# Finding the right strain along [010] under uniaxial stress for a chosen density in HfTiN (Cmmm)

Our target is a density of 9.979 g/cm³ for HfTiN (Cmmm), within 0.008 g/cm³, and the setting to vary is the strain along [010] under uniaxial stress. Each run is a PBEsol calculation in the unnamed code. Any answer has to come from a short list, since runs are available at -3, -2, -1 and 0 % and nowhere in between.

The opening run is made at 0 % and returns 9.824 g/cm³. Because stretching a crystal usually lowers its density, a value that is too low points towards -1 %. Running that setting yields 9.877 g/cm³. Drawing a straight line through the two most recent results puts the target near -2.9 %. We run at -3 %, the closest setting on offer, and get 9.981 g/cm³. That is within the tolerance, so the search stops here.